The aim is to identify, among 9 crystals that contain lead, a crystal with a band gap of 2.1 eV within 0.1 eV, calculating the band gap of one candidate after another with PBEsol in Elk. Atomic positions and cells were taken from a prior relaxation with PBE. The following table lists the candidates with the mean atomic mass of each, taken as known.

| candidate | structure | mean atomic mass (u) |
|---|---|---|
| CaZr2PbO6 | P4/mmm | 52.6 |
| HfPbO3 | P4mm | 86.7 |
| Pb3Se2S | Immm | 135.3 |
| PbZrO3 | P4mm | 69.3 |
| LiPb | CsCl type | 107.1 |
| PbBi | rock salt | 208.1 |
| HfPbO3 | cubic perovskite | 86.7 |
| LaSnPb2 | P4/mmm | 168.0 |
| NbPbO3 | cubic perovskite | 69.6 |

Among crystals that contain lead, a higher mean atomic mass has generally gone together with a smaller band gap in earlier results, which helps to decide which candidate to try.

The calculation for Pb3Se2S, the first candidate, yields a band gap of 0.3 eV. That is too low, so a crystal with a lower mean atomic mass is chosen next: CaZr2PbO6, whose mean atomic mass is 52.6 u. It gives 2.8 eV. A straight line through the last two results puts the target at a mean atomic mass of about 75.8 u. Of the candidates left, NbPbO3 comes nearest, at 69.6 u, and gives 0.0 eV. A linear estimate through the previous two points places the target at a mean atomic mass near 56.8 u. Of the untried candidates, PbZrO3 with 69.3 u lies closest and comes out at 2.1 eV. With this the result falls inside the tolerance, which identifies the crystal that was looked for.